Here it is shown how one of 12 crystals that contain tungsten can be found with a maximum atomic spin moment within 0.1 μB of 0.5 μB. Each calculation is made with PBEsol in SIESTA and covers a single candidate. The table below gives the density of states near the Fermi level for each candidate, as obtained in earlier calculations.

\begin{tabular}{lrr}
\hline
candidate & structure & DOS within 0.2 eV of the Fermi level (states/eV per atom) \\
\hline
CoW & R-3m & 1.09 \\
MnWAsP & P3m1 & 0.55 \\
FeW3 & Fm-3m & 0.57 \\
Ba2CoWO6 & Fm-3m & 0.46 \\
NaCrWS4 & P2/m & 0.26 \\
CoW7 & Im-3m & 0.70 \\
CrRu2WN4 & P3m1 & 0.66 \\
VWCN & I-4m2 & 0.64 \\
Co6WMo & P-6m2 & 0.80 \\
TiAl3Co3W & P-4m2 & 1.01 \\
HfFe2W & P4/mmm & 0.77 \\
NbCo4W & F-43m & 1.66 \\
\hline
\end{tabular}

From earlier results it is known that, for crystals that contain tungsten, the maximum atomic spin moment is mostly smaller when the density of states near the Fermi level is higher. This rule, which is limited to crystals that contain tungsten, is followed here.

To begin with, the maximum atomic spin moment of TiAl3Co3W is calculated. It is 0.8 μB. This result is too high, so a crystal with a higher density of states near the Fermi level is chosen next: CoW, whose density of states near the Fermi level is 1.09 states/eV per atom. It gives 0.4 μB. This result lies within the tolerance, and the search among the crystals is stopped here after two runs.